### Matching a prescribed effective electron mass within a set of crystals of space group P31m

Using VASP with mBJ, I determine which of 8 crystals of space group P31m has an effective electron mass of 0.05 mₑ, to within 0.01 mₑ, by calculating one candidate after another. All structures used here had first been relaxed with r2SCAN.

Known values of the band gap, from earlier calculations, for each candidate:

| candidate | band gap (eV) |
|---|---|
| AlGa3In2N6 | 2.38 |
| Zn6Te5Se | 2.28 |
| Ga6As5N | 0.64 |
| Zn6Te5S | 2.24 |
| Al2GaIn3Sb6 | 0.69 |
| Zn6Te5O | 1.12 |
| GaIn5As6 | 0.66 |
| AlGa2In3Sb6 | 0.38 |

Earlier results for crystals of space group P31m show that those with a larger band gap mostly have a larger effective electron mass. I use this to guide the choice of the next candidate.

I start with Zn6Te5O. Its effective electron mass comes out as 0.19 mₑ. With the result above the target, I go to a smaller band gap and calculate AlGa2In3Sb6 (0.38 eV). It gives 0.05 mₑ. This crystal is the one I was looking for, so the search ends here.